# Tuning the volume per atom of ZnO (wurtzite) by share of Zn replaced by Cd

For ZnO (wurtzite), the share of Zn replaced by Cd is sought that gives a volume per atom of 11.8 Å³ to within 0.2 Å³. Each setting is evaluated with r2SCAN+SOC in the unnamed code. Because the runs were restricted to 0, 33.3, 50, 83.3 and 100 %, intermediate settings are not considered here.

Starting at 50 %, the calculation returns 13.8 Å³. Too high a value after one run leaves the direction open, so 83.3 % is tried next and gives 15.4 Å³. The last two runs, joined by a straight line, point to roughly 8 %. Since 0 % is the nearest setting available, it is calculated next and gives 11.8 Å³. That value is acceptable, and the search is complete.